### Screening of crystals with the wurtzite structure for band gap

The objective is to find, among 13 crystals with the wurtzite structure, a crystal whose band gap is 3.1 eV within 0.2 eV. Each candidate is calculated separately with HSE06 in the unnamed plane-wave code. The calculations were performed on structures that had been relaxed beforehand with PBEsol.

Each candidate is listed below together with its known mean atomic mass.

```
candidate  mean atomic mass (u)
CdO                       64.20
MgO                       20.15
BN                        12.41
AlN                       20.49
GaN                       41.87
ZrAs                      83.07
InAs                      94.87
GeTe                     100.11
SnC                       65.36
GaAs                      72.32
SiC                       20.05
CuO                       39.77
CdTe                     120.00
```

Within crystals with the wurtzite structure, earlier results show a smaller band gap for most of those with a higher mean atomic mass. This serves as a guide in choosing among the candidates.

1. The initial candidate is BN, which gives 6.5 eV.
2. Since the result exceeds the target, the next candidate should have a higher mean atomic mass. This is SnC (65.36 u), which gives 1.8 eV.
3. Drawing a straight line through the two most recent results gives a mean atomic mass of roughly 50.71 u. Among those left, GaN (41.87 u) is nearest and yields 3.2 eV.

This is the crystal in question, and no further candidates are examined.